Searching among crystals that contain boron for a target shear modulus

Which of 11 crystals that contain boron has a shear modulus of 233.6 GPa, within 7.0 GPa? To answer this, candidates are calculated one after another with PBEsol in VASP.

The formation energy of each candidate is known from earlier calculations and is listed in the table below.

\begin{tabular}{lrr}
\hline
candidate & structure & formation energy (eV/atom) \\
\hline
TiNbB & P3m1 & -0.2477 \\
WMoB & P3m1 & -0.1820 \\
BN & wurtzite & -1.3716 \\
B4AsPN2 & P-42m & -0.1792 \\
Y3ZrB8 & P6/mmm & -0.7275 \\
WMoB2 & I-4m2 & -0.5000 \\
B6Sb5P & P31m & 0.2695 \\
ZrNb2B6 & R-3m & -0.8877 \\
LaNi2B2C & I4/mmm & -0.4743 \\
InBAsN & R3m & -0.1291 \\
Zr2NbB6 & R-3m & -0.9876 \\
\hline
\end{tabular}

The choice was guided by earlier results for crystals that contain boron, among which those with a higher formation energy mostly have a lower shear modulus.

For the first candidate, WMoB2, the result is 217.4 GPa.

Because this is too low, we move to a lower formation energy and calculate Y3ZrB8, whose formation energy is -0.7275 eV/atom. This gives 176.2 GPa.

Contrary to the rule of thumb, the result for Y3ZrB8 is further from the target. This means the formation energy is not all that counts, and another candidate is needed. Since the value is too low, the next candidate is Zr2NbB6, with a lower formation energy of -0.9876 eV/atom. Its result is 234.9 GPa.

This is within the tolerance, and the search ended after three runs with this crystal.